Runs with PET-OMat-S in UPET are used to find the biaxial strain in its plane that brings the mean nearest-neighbour distance of ScVTe10 (single layer) to 2.848 Å, within 0.001 Å. The choice is limited to -1.6, -0.8, 0, +0.8 and +1.6 %, since runs are possible only there.

Starting at +1.6 %, the value is 2.852 Å. So far the result is too high, and stretching a crystal usually moves its atoms apart. The search therefore continues with 0 %, giving 2.848 Å. That lies close enough to the target of 2.848 Å, and the search stops here.